Locating a crystal with a given band gap among crystals that contain yttrium

Using GPAW with r2SCAN, we calculate the band gap of 10 crystals that contain yttrium, one at a time, looking for a value of 2.351 eV within 0.100 eV. Earlier calculations have already provided the formation energy for all the candidates, which are listed here.

```
candidate  structure  formation energy (eV/atom)
YAl5N6          C2/m                       −1.32
YRe2SiC         Cmcm                       −0.58
Y2Se3           R-3c                       −2.19
YMgAg       P6_3/mmc                       −0.21
CsYHgS3         Cmcm                       −1.55
YScAlN3         Imm2                       −1.64
LaYRh2As2       Imm2                       −1.25
YB6            Pm-3m                       −0.47
YInPt          P-62m                       −1.15
Lu2Y2SO5          C2                       −3.50
```

To guide the choice, we rely on earlier results for crystals that contain yttrium: where the formation energy is higher, the band gap is mostly smaller.

1. The first candidate is CsYHgS3, whose band gap comes out at 2.501 eV.
2. Since the value is too high, we try YAl5N6, whose formation energy is higher at −1.32 eV/atom. The result is 2.418 eV.

That is within the tolerance, so the search ends here after two runs.